The target was an in-plane stress of 7.46 GPa for TaNb4N5 (P-6m2), with a tolerance of 2.00 GPa, and the setting to find was the biaxial strain in the (11-20) plane. All runs used MACE-MPA-0 in MACE 0.3.16. The set of settings open to calculation was -2.4, -1.2, +1.2 and +2.4 %, and nothing else.

At -2.4 %, the first result was -19.78 GPa. With the result too low, I used the fact that more stretching needs more tensile stress to pick the side of the next step. +1.2 % gave 8.79 GPa. With that run inside the tolerance, the search was complete after two runs. Interpolating between the runs, exactly 7.46 GPa would have been reached at about +1.03 %.